Which of the crystals of space group P6_3/mmc has the required c-axis Drude plasma energy

Exercise: which of 9 crystals of space group P6_3/mmc has a c-axis Drude plasma energy of 8.5 eV, within 0.3 eV? The c-axis Drude plasma energy is calculated one candidate at a time with PBEsol in the unnamed code.

From earlier calculations, the candidates have the following volume per atom:

```
candidate,volume per atom (Å³)
Rh,13.53
SrRhAs,22.51
SrIn2,28.63
ReC2,9.44
CdCuSi,16.42
SrPdAs,23.08
SrIrAs,22.68
Sc2Ge,18.97
LiAlGa,16.63
```

Among crystals of space group P6_3/mmc, a larger volume per atom mostly goes with a lower c-axis Drude plasma energy, according to earlier results. The search uses this rule.

Start with SrRhAs. The result is 1.9 eV. This is too low, so a crystal with a smaller volume per atom is tried next: Rh, whose volume per atom is 13.53 Å³. It gives 8.4 eV. Since this agrees with the target 8.5 eV, the crystal sought has been found.